To find a crystal among 10 films that contain cadmium with an electron affinity of 4.1 eV (within 0.1 eV), I calculated candidates one at a time using PBE in VASP 6.6.1. For the structures themselves, a prior relaxation with PBEsol was used. The table below lists the band gap of each candidate, as known from earlier calculations.

```
candidate          crystal structure                    film  band gap (eV)
Cd3Te2Se(100)                   Imm2                   9.0 Å          1.469
Cd2SnO4(010)                    Pbam                  14.9 Å          0.589
NaLaCd4P4(100)                  P2/m                   7.0 Å          1.060
CdHg2S3(11-20)                  P3m1                   6.2 Å          1.159
CdHgTeSe(11-20)                    –  9 Å, Se at the surface          0.751
Cd2HgTe2Se(11-20)               P3m1                   9.0 Å          1.083
HgCdTe2(11-20)                     –  9 Å, Te at the surface          0.977
Cd2P3I(001)                     C2/c                   7.4 Å          0.257
CdPbO2(010)                   P2_1/m                   6.0 Å          1.986
CdPbTeSe(11-20)                  R3m                   4.3 Å          1.512
```

Earlier results for films that contain cadmium show that those with a larger band gap mostly have a smaller electron affinity, which helps guide the choice.

A first run on NaLaCd4P4(100) yields 3.2 eV. The value falls short, so the choice falls on Cd2SnO4(010), which has a smaller band gap of 0.589 eV. It gives 5.3 eV. The last two results, joined by a straight line, reach the target at a band gap of about 0.858 eV. So next is CdHgTeSe(11-20), with 0.751 eV, giving 4.5 eV. A straight line through the last two results puts the target at a band gap of about 0.832 eV. Of those left, HgCdTe2(11-20) comes nearest (0.977 eV), and it gives 4.1 eV. With 4.1 eV, HgCdTe2(11-20) is within range of 4.1 eV. In total it took four runs.